## Searching crystals that contain tantalum for a wanted density

Our aim was to find a candidate among 10 crystals that contain tantalum with a density within 0.30 g/cm³ of 13.13 g/cm³. The calculations were done one crystal at a time in the unnamed code with PBEsol. To guide the search, the table shows the known mean atomic mass of each candidate.

| candidate | mean atomic mass (u) |
|---|---|
| TaS2 (CdI2 type) | 81.69 |
| Ta5Si3 (I4/mcm) | 123.63 |
| Ba2TaBiO6 (C2/m) | 76.06 |
| HfTaN2 (R-3m) | 96.86 |
| TaN (P6/mmm) | 97.48 |
| ScTaN (P-3m1) | 79.97 |
| TaN (P-6m2) | 97.48 |
| Ta2N (R-3m) | 125.30 |
| TaSi3 (I4/mmm) | 66.30 |
| TaCo3 (Cu3Au type) | 89.44 |

To pick candidates, we used a trend from earlier results for crystals that contain tantalum. There, a higher mean atomic mass mostly comes with a higher density. First we calculated ScTaN: 9.66 g/cm³. Since this is too low, the next candidate should have a higher mean atomic mass. We chose TaN (P6/mmm) (97.48 u) and got 14.26 g/cm³. A straight line through the last two results puts the target at a mean atomic mass of about 93.18 u. Of the candidates left, HfTaN2 comes nearest (96.86 u), and it gives 14.76 g/cm³. For HfTaN2, the result moved away from the target, against the rule of thumb, so the mean atomic mass is not all that counts. We carried on with the search. A value above the target calls for a lower mean atomic mass. The choice is TaCo3, whose mean atomic mass is 89.44 u, and its result is 12.85 g/cm³. This matches 13.13 g/cm³ within the tolerance, so the search is over.